The aim was to find, among 13 crystals that contain silicon, a crystal whose minimum direct gap is 0.987 eV to within 0.200 eV. Each candidate was calculated separately using r2SCAN in GPAW 26.7.0. Before these calculations, the structures were relaxed with a different method, PBE. The mean atomic mass is already known for all candidates:

<table>
<tr><th>candidate</th><th>mean atomic mass (u)</th></tr>
<tr><td>NbAlSi2O8 (I-4m2)</td><td>25</td></tr>
<tr><td>MgSiN2 (P-6m2)</td><td>20</td></tr>
<tr><td>Si11Ge (Cm)</td><td>32</td></tr>
<tr><td>Si3GeO8 (P2/m)</td><td>24</td></tr>
<tr><td>Ca2TiSiO6 (P4/mmm)</td><td>25</td></tr>
<tr><td>SnSiO4 (I-4)</td><td>35</td></tr>
<tr><td>SiGe7 (P-43m)</td><td>67</td></tr>
<tr><td>Si3Ge (P3m1)</td><td>39</td></tr>
<tr><td>YNbSi2O8 (I-4m2)</td><td>30</td></tr>
<tr><td>SiO2 (C2)</td><td>20</td></tr>
<tr><td>SiGe (Imm2)</td><td>50</td></tr>
<tr><td>ZrSiO4 (F-43m)</td><td>31</td></tr>
<tr><td>SiGe2SnO8 (Cmm2)</td><td>35</td></tr>
</table>

The choice of the next candidate is guided by earlier results for crystals that contain silicon, in which a higher mean atomic mass mostly coincided with a smaller minimum direct gap. For the first candidate, SnSiO4, the minimum direct gap comes out as 4.020 eV. That is too high, so the next candidate should have a higher mean atomic mass: SiGe, at 50 u. It gave 0.662 eV. Too low, so Si3Ge was next, as its mean atomic mass of 39 u is lower. The result was 0.935 eV. That matches the target of 0.987 eV, so this crystal is the one looked for.